One by one, 11 films with (10-11) faces are calculated with PBEsol in GPAW, with the goal of finding a work function of 4.4 eV within 0.1 eV.

Earlier calculations provide the mean nearest-neighbour distance for all of the candidates, summarised in the table that follows.

```json
[
  {"candidate": "PtTe(10-11)", "crystal structure": "R-3m", "film": "13.5 Å", "mean nearest-neighbour distance (Å)": 2.567},
  {"candidate": "Li3Al2(10-11)", "crystal structure": "–", "film": "11 Å, Li at the surface", "mean nearest-neighbour distance (Å)": 2.726},
  {"candidate": "Y2C(10-11)", "crystal structure": "R-3m", "film": "15.2 Å", "mean nearest-neighbour distance (Å)": 2.391},
  {"candidate": "Al(10-11)", "crystal structure": "R-3m", "film": "17.5 Å", "mean nearest-neighbour distance (Å)": 2.599},
  {"candidate": "Ta2NbC3(10-11)", "crystal structure": "P-62m", "film": "5.0 Å", "mean nearest-neighbour distance (Å)": 2.032},
  {"candidate": "GeP3(10-11)", "crystal structure": "R-3m", "film": "10.3 Å", "mean nearest-neighbour distance (Å)": 2.284},
  {"candidate": "Li7Zn2Al6(10-11)", "crystal structure": "–", "film": "11 Å, Zn at the surface", "mean nearest-neighbour distance (Å)": 2.684},
  {"candidate": "AlB2(10-11)", "crystal structure": "P6/mmm", "film": "14.2 Å", "mean nearest-neighbour distance (Å)": 1.911},
  {"candidate": "Y(10-11)", "crystal structure": "hcp", "film": "8.2 Å", "mean nearest-neighbour distance (Å)": 3.396},
  {"candidate": "Li7Al6Cd2(10-11)", "crystal structure": "–", "film": "11 Å, Cd at the surface", "mean nearest-neighbour distance (Å)": 2.712},
  {"candidate": "MnAl2B6(10-11)", "crystal structure": "–", "film": "12 Å, Mn at the surface", "mean nearest-neighbour distance (Å)": 1.898}
]
```

Earlier results for films with (10-11) faces show that those with a larger mean nearest-neighbour distance mostly have a smaller work function. This trend guides the choice among the candidates.

1. For Y2C(10-11), the first candidate, the calculated work function is 2.7 eV.
2. That falls short of the target, which points to a smaller mean nearest-neighbour distance. The next candidate is MnAl2B6(10-11) (1.898 Å), and it yields 4.8 eV.
3. A linear estimate from the last two results suggests a mean nearest-neighbour distance near 1.992 Å. The closest remaining candidate is Ta2NbC3(10-11), with 2.032 Å, which yields 4.8 eV.
4. Being above the target, this result leads us to GeP3(10-11), which has a larger mean nearest-neighbour distance of 2.284 Å. The calculation returns 4.5 eV.

Since this result falls within the tolerance, this is the crystal that was sought, found after four runs.